To find a crystal with a minimum direct gap of 6.331 eV (within 0.060 eV) among 9 crystals that contain selenium, I ran r2SCAN0 calculations in VASP, one candidate after another. Bear in mind that the structures were relaxed with a different method, PBEsol, before these runs. The mean atomic mass of every candidate is already known and is listed below.

| candidate | structure | mean atomic mass (u) |
|---|---|---|
| CdSe | wurtzite | 95.69 |
| Zn5SeS4 | R3m | 53.41 |
| VTl3Se4 | I-43m | 122.50 |
| MgPbTeSe | R3m | 109.52 |
| MgTiSe3 | R-3 | 61.82 |
| MgSeO4 | Cmcm | 27.88 |
| Mg2ZnCdSe4 | R-3m | 67.79 |
| InSe | Pnnm | 96.90 |
| Hg5SeS4 | R3m | 121.02 |

Past results for crystals that contain selenium show the mean atomic mass and minimum direct gap moving in opposite directions for the most part, with a higher mean atomic mass generally meaning a smaller minimum direct gap. That shaped the order of the search.

Zn5SeS4 was calculated first and gave a minimum direct gap of 3.848 eV.

That is too low, so the next candidate had a lower mean atomic mass: MgSeO4, at 27.88 u. It gave 6.297 eV.

This crystal fits the target, so no further candidates needed checking.